## Finding the biaxial strain in its plane at which ZrS2 (single layer) reaches the wanted ionisation energy

We look for the biaxial strain in its plane at which ZrS2 (single layer) has an ionisation energy of 6.37 eV, within 0.01 eV. All runs use PBEsol in VASP. The available settings are limited to -1.5, -0.75, 0, +0.75 and +1.5 %.

Starting at -1.5 % gives 6.25 eV. Result of the first run: too low, at the end of the range of settings. The search therefore continues on the one remaining side, with 0 %, which gives 6.37 eV. That lies within tolerance of the target of 6.37 eV. The search ends after two runs.